We look for the biaxial strain in the (0001) plane at which Cd2SO (P3m1) has a mean nearest-neighbour distance of 2.303 Å. A deviation of up to 0.001 Å is accepted. Each run is a PET-OMat-S+D3(BJ) calculation with UPET. Only the settings 0, +1.2, +2.4 and +3.6 % are available for runs.

The search begins at 0 %, with a result of 2.296 Å.
The last result is too low. The relevant physics is that stretching a crystal usually moves its atoms apart. +2.4 % lies on the side this suggests. Its result is 2.310 Å.
From a linear estimate, the target lies at about +1.2 %. We pick +1.2 %, the nearest available setting, and get 2.303 Å.
At +1.2 %, the result of 2.303 Å is close enough to 2.303 Å. We stop here after three runs.